Finding a given band gap among crystals of space group P3m1 that contain sulfur

The target is a band gap of 0.67 eV, within 0.03 eV. The candidates are 9 crystals of space group P3m1 that contain sulfur. They are calculated one after the other with vdW-DF-C09 in SIESTA. The mean atomic mass is known for every candidate. It is given below:

```
candidate,mean atomic mass (u)
Mo2SeS3,61.18
ZrSeS,67.42
ReSeS,99.08
TaWTe3S,129.94
Cd2SeS,83.96
In4Se3S,91.03
Al4Te2SeS,59.27
Zr2TeS3,67.70
Zr2SeS3,59.60
```

We rely on a trend seen in crystals of space group P3m1 that contain sulfur. There, the band gap is mostly smaller when the mean atomic mass is higher. The trend applies only to crystals of space group P3m1 that contain sulfur.

First comes ReSeS. The calculated band gap is 0.00 eV. Too low. Next comes Al4Te2SeS, whose mean atomic mass is lower at 59.27 u. Its result is 0.86 eV. A linear estimate from the last two results points to a mean atomic mass of about 68.07 u. The closest candidate left is Zr2TeS3, with 67.70 u. Its result is 0.00 eV. Drawing a straight line through the last two points gives a mean atomic mass near 61.13 u. Mo2SeS3, at 61.18 u, is the nearest remaining choice. It yields 0.68 eV. This crystal meets the target. No further candidates are needed.